Our task is to find the strain along [010] under uniaxial stress at which NiPtGe2 (Pmc2_1) has a uniaxial stress of -2.333 GPa, within 0.300 GPa. Calculations with PBEsol, run in GPAW, will answer it. We can carry out runs at -2.4, -1.2, +1.2 and +2.4 % and at no other settings.

We begin at -2.4 % and obtain -3.437 GPa. So far the value is too low. Physics gives a clear hint here: more stretching needs more tensile stress. Following that hint, we move to +1.2 % and obtain 1.681 GPa.

Drawing a straight line through the last two results, we expect the target at roughly -1.6 %. We run at -1.2 %, the closest available setting, and obtain -1.734 GPa. No available setting meets the tolerance. The neighbours -2.4 % and -1.2 % bracket -2.333 GPa, yet both miss it by too much. The best we can offer is -1.2 %, which gives -1.734 GPa. Interpolating linearly between them puts the target at roughly -1.6 %.